Among 12 crystals that contain tantalum, we look for one that reaches a density of states near the Fermi level of 1.31 states/eV per atom, within 0.03 states/eV per atom, calculating each candidate with PBEsol in SIESTA.

For each candidate, the mean nearest-neighbour distance is already known from earlier calculations:

| candidate | mean nearest-neighbour distance (Å) |
|---|---|
| TaMo7 (P4/mmm) | 2.72 |
| La2ScTa (Pmm2) | 3.20 |
| TaVC (P-3m1) | 2.10 |
| TaPbO3 (cubic perovskite) | 2.19 |
| Li2TaNbSe6 (P4/m) | 2.61 |
| TaSiC2 (P6_3mc) | 1.96 |
| Ta3NbSi4 (Pmmm) | 2.58 |
| Ti2TaCo3 (P4/mmm) | 2.51 |
| Ta4W3 (R3m) | 2.75 |
| TaP (NiAs type) | 2.52 |
| Ta4MoC5 (C2/m) | 2.18 |
| Li2TaAgO4 (P-6m2) | 2.00 |

Among crystals that contain tantalum, a larger mean nearest-neighbour distance mostly goes with a higher density of states near the Fermi level, as earlier results show. The search uses this to choose its candidates. The search starts with TaPbO3, whose density of states near the Fermi level comes out as 0.42 states/eV per atom. The result lies below the target. We therefore turn to La2ScTa, whose mean nearest-neighbour distance of 3.20 Å is larger, and obtain 1.32 states/eV per atom. That matches the target of 1.31 states/eV per atom, and the search stops after two runs.